Which of these 13 crystals of space group R3m comes to a band gap of 1.340 eV, within 0.040 eV? Each is calculated in turn with LDA+SOC using GPAW. All structures were taken after a relaxation with PBE+D3(BJ).

The mean atomic mass of each candidate is already known and listed below.

```
candidate  mean atomic mass (u)
GaTe                      98.66
GaS                       50.89
Mg2SbI                    74.32
MoS2                      53.36
MoSe2                     84.63
Mg2AsI                    62.61
MoSeS                     68.99
GaSe                      74.35
ReSeS                     99.08
WS2                       82.65
Al2TeSe                   65.13
InSbTe2Se                114.15
Mg2PI                     51.62
```

The choice of candidate follows a pattern seen earlier for crystals of space group R3m. Where the mean atomic mass is higher, the band gap is mostly smaller. The calculation for WS2, the first candidate, gives 0.695 eV. To raise the result, we choose Mg2PI, whose mean atomic mass of 51.62 u is lower. The calculation gives 0.946 eV. The last value is too low. A lower mean atomic mass points to GaS, at 50.89 u, which gives 1.349 eV. The search stops here, since this crystal meets the requirement. It took three runs.